The aim was to find the biaxial strain in the (010) plane at which the mean nearest-neighbour distance of Bi2O3 (P2_1/c) reached 2.1619 Å, within 0.0005 Å. This was determined by calculations with r2SCAN in VASP 6.6.1. Calculations could be carried out only at -3, -1.5, 0, +1.5 and +3 %.

The run at 0 % came first and gave 2.1597 Å. The result fell short of the target, but one run alone did not indicate the direction. A second run at -1.5 % gave 2.1621 Å. This met the tolerance, and the search stopped after two runs.